Which of 13 crystals of three elements has a maximum lasting d-shell moment of 2.287 μB, within 0.200 μB? To answer this, candidates are calculated one after another with PBEsol+DMFT in w2dynamics. All structures used here had first been relaxed with r2SCAN. The DMFT results are for the paramagnetic state at 600 K.

For each candidate, the maximum instantaneous d-shell moment was already available from earlier calculations:

```
candidate     structure  max. instantaneous moment of a d shell (μB)
LaNiBi     half-Heusler                                        0.956
Al7Ni5Pt2          P2/m                                        0.931
Nb6CN2            P-31m                                        1.682
Ga4FeIr3          Im-3m                                        1.705
VSnO4              Cmmm                                        1.538
MgVN2          P6_3/mmc                                        1.682
Hf2NbN             Cmmm                                        1.726
BaCu3O4            Cmmm                                        0.909
Co2Ni5Pt         I4/mmm                                        1.814
Fe2SnPb3           Fmm2                                        2.574
ScMn3S4           Pm-3m                                        4.387
ZrRu2Si2         I4/mmm                                        1.417
Sc3MnS4           Pm-3m                                        3.998
```

Earlier results for crystals of three elements show that those with a larger maximum instantaneous d-shell moment mostly have a larger maximum lasting d-shell moment. This was used to guide the choice of the next candidate.

The first candidate is Ga4FeIr3, and its maximum lasting d-shell moment comes out as 0.214 μB. The value lies below the target. The next candidate, Fe2SnPb3, has a larger maximum instantaneous d-shell moment of 2.574 μB and gives 2.272 μB. The result matches the target of 2.287 μB within the tolerance, so this crystal is the one sought.